### Matching a target lattice parameter c in Ti4AlRu5 (P4/mmm) by varying the share of Ti replaced by Hf

The share of Ti replaced by Hf is sought at which the lattice parameter c of Ti4AlRu5 (P4/mmm) reaches 15.21 Å, within 0.01 Å. This is answered by calculations with PBEsol in the unnamed plane-wave code. No settings other than 0, 5, 12.5 and 25 % can be used for the runs.

A first run at 5 % gives 15.15 Å.
Too low a value is obtained. One run does not show the direction. A second run is therefore made at 25 %, with 15.28 Å.
The target is placed at about 14.2 % by a straight line through the last two runs. The run at 12.5 %, the nearest setting, gives 15.21 Å.
The tolerance is met, so no further runs are needed.

The runs are collected in the table below. They are given in the order in which they were carried out.

```
share replaced (%)  c (Å)
5                   15.15
25                  15.28
12.5                15.21
```